**Tuning the maximum atomic spin moment of CrSb (NiAs type) by pressure**

Looking for the pressure that gives CrSb (NiAs type) a maximum atomic spin moment of 2.29 μB (within 0.02 μB). Using PBEsol in the unnamed code. The available settings are 0, 5, 10 and 15 GPa. Nothing in between can be run.

Run 1, at 0 GPa, gives 2.56 μB. The value from the first run was too high. That run was already at an end of the available settings. So the search moves to the one side left. Next is 5 GPa, with 2.43 μB. A line through the last two points hits the target near 10.4 GPa. Closest option is 10 GPa. Got 2.28 μB. That is within the tolerance. We stop here.